### A target bulk modulus among crystals that contain chlorine

Which of 11 crystals that contain chlorine has a bulk modulus of 16.8 GPa? A deviation of up to 1.0 GPa is accepted. The bulk modulus is computed with PBEsol in Quantum ESPRESSO 7.5, for one crystal after another.

Each candidate has a mean nearest-neighbour distance from earlier calculations. These values are collected in the following table.

| candidate | structure | mean nearest-neighbour distance (Å) |
|---|---|---|
| PbCl2 | fluorite | 3.00 |
| LiCdCl3 | cubic perovskite | 2.77 |
| Cs3BrCl2 | P-3m1 | 3.53 |
| TlCl | rock salt | 3.16 |
| Li4PCl | R-3m | 2.43 |
| Na2ClF | P4/mmm | 2.60 |
| Cs3BrCl2 | P-6m2 | 3.47 |
| K3NaCl4 | Pm-3m | 3.05 |
| Cs2ScTlCl6 | Fm-3m | 2.80 |
| Rb4ICl3 | Pm-3m | 3.40 |
| Li2Ag2BrCl3 | R3m | 2.64 |

Earlier results for crystals that contain chlorine show that those with a larger mean nearest-neighbour distance mostly have a lower bulk modulus. This guides the choice of candidates. PbCl2 is calculated first. It gives 43.6 GPa. Since the value is too high, the next crystal needs a larger mean nearest-neighbour distance. Cs3BrCl2 (P-3m1) has a mean nearest-neighbour distance of 3.53 Å. Its calculated value is 17.4 GPa. This crystal meets the tolerance. The search among candidates is complete.